**Searching crystals that contain tellurium for a wanted density**

The task: among 12 crystals that contain tellurium, find one with a density of 4.847 g/cm³, within 0.100 g/cm³. Each candidate takes an r2SCAN+D3(BJ)+SOC calculation in the unnamed plane-wave code, run one after another. The mean atomic mass of every candidate is already known:

| candidate | mean atomic mass (u) |
|---|---|
| Zn2TeSe (I-42d) | 84 |
| ZnTe (zinc blende) | 96 |
| Zn3CdTe2Se2 (P3m1) | 90 |
| PdTeSe (P-3m1) | 104 |
| HgTe (zinc blende) | 164 |
| MgZn3Te2Se2 (P3m1) | 79 |
| ScSiTe3 (P-31m) | 91 |
| MgTe (rock salt) | 76 |
| Ga4TeSeS2 (P3m1) | 69 |
| In4TeSeS2 (P3m1) | 91 |
| PdTe2 (CdI2 type) | 121 |
| Zn3HgTe2Se2 (P3m1) | 101 |

For crystals that contain tellurium, earlier results suggest that the density is mostly higher when the mean atomic mass is higher. We let this guide the search.

1. We start with ScSiTe3. Its density comes out as 4.965 g/cm³.
2. To come down, we choose Zn3CdTe2Se2, whose mean atomic mass is lower, at 90 u. Its result is 5.622 g/cm³.
3. The result for Zn3CdTe2Se2 moved away from the target, against the rule of thumb, so mean atomic mass is not all that counts. We continue the search. Since the value is too high, the next candidate has a lower mean atomic mass: MgTe with 76 u, giving 4.897 g/cm³.

That is close enough to the target of 4.847 g/cm³, so this crystal is the answer.